Locating a crystal with a specified longitudinal speed of sound among crystals that contain platinum

This search aimed to find, among 10 crystals that contain platinum, one whose longitudinal speed of sound came within 0.04 km/s of 3.55 km/s. Each candidate was calculated in turn with SevenNet-l3i5 using SevenNet 0.13.0. For each candidate, the mean nearest-neighbour distance from earlier calculations is collected in the table below.

| candidate | mean nearest-neighbour distance (Å) |
|---|---|
| MnPd9Pt2 (P-3m1) | 2.780 |
| Ta3Nb3AlPt (R3) | 2.669 |
| AuPt (P4/mmm) | 2.852 |
| V6FePt (Pm-3) | 2.400 |
| Al4CoNiPt2 (Pm) | 2.446 |
| Mg2Pt3O8 (R-3m) | 2.063 |
| CoNiPt2 (P2/m) | 2.630 |
| Ni5Pd2Pt (P4/mmm) | 2.583 |
| Fe3Ni3Pt2 (P-4m2) | 2.579 |
| ScPtSb (half-Heusler) | 2.769 |

Among crystals that contain platinum, earlier results had shown that a larger mean nearest-neighbour distance was mostly accompanied by a lower longitudinal speed of sound. I used this to choose the next candidate.

Starting with CoNiPt2, the longitudinal speed of sound was found to be 4.72 km/s. This was too high, so a crystal with a larger mean nearest-neighbour distance was tried next: AuPt, with a mean nearest-neighbour distance of 2.852 Å. It gave 3.56 km/s. This was the crystal that had been sought, and the search ended there.